# Tuning the minimum direct gap of Li4MgZnSiGeO8 (Pm) by varying the pressure

We sought the pressure at which the minimum direct gap of Li4MgZnSiGeO8 (Pm) reaches 4.11 eV, within 0.02 eV. The minimum direct gap was calculated with PBEsol in the unnamed plane-wave code. Only 0, 1.5, 3, 4.5 and 6 GPa are available as settings for the runs.

At 0 GPa, the result is 3.81 eV. An extreme setting was tried first. It gave a value that was too low, which left settings on one side only. The second run, with 1.5 GPa, gave 3.89 eV. From a straight line through the last two results, the target lies at about 5.6 GPa. At 6 GPa, the closest setting, the value is 4.12 eV. The target was 4.11 eV, and this result is within the tolerance. The search ended after three runs.